Here the biaxial strain in the (100) plane is varied until the strain normal to the plane of Al2Ga6P7N (Pm) comes to 0.7 %, allowing 0.1 % either way. Each run is a MACE-MPA-0+D3(BJ) calculation in MACE. Runs can be set up at -1.6, -0.8, +0.8 and +1.6 %, but not at any setting other than these.

The first run, at +0.8 %, gives -0.6 %.

The value so far is too low. Since a crystal that is stretched in a plane usually gets thinner across it, the next setting to try is -1.6 %, which gives 1.3 %.

A linear estimate based on the last two runs suggests -0.84 %. The closest setting is -0.8 %, and the calculation there gives 0.7 %.

That counts as a match for the target, and the search is finished after three runs.